The aim is to find the share of Se replaced by S at which the lattice parameter c of TlSe (I4/mcm) equals 6.99 Å to within 0.01 Å. Calculations were performed with r2SCAN in VASP. Calculations are available only at 0, 25, 50, 75 and 100 %.

The initial calculation at 100 % yields 6.90 Å.

An end setting was used first and its value is too low. Only one side is left to search, and 50 % comes next, with 6.99 Å.

This value lies within the tolerance of the target, and the search stops here.